At which biaxial strain in the (001) plane does the mean nearest-neighbour distance of GaInAs2 (P-4m2) come to 2.569 Å, within 0.001 Å? We answer this with PBE calculations in VASP. The search is limited to the settings -1.5, -0.75, 0, +0.75 and +1.5 %.

At 0 %, the first run yields 2.554 Å. The value so far is too low. We know that stretching a crystal usually moves its atoms apart. The next setting is therefore +0.75 %. It gives 2.562 Å.

A linear estimate puts the target at about +1.41 %. The closest setting we can use is +1.5 %. This yields 2.569 Å. That lies within the tolerance. The search took three runs.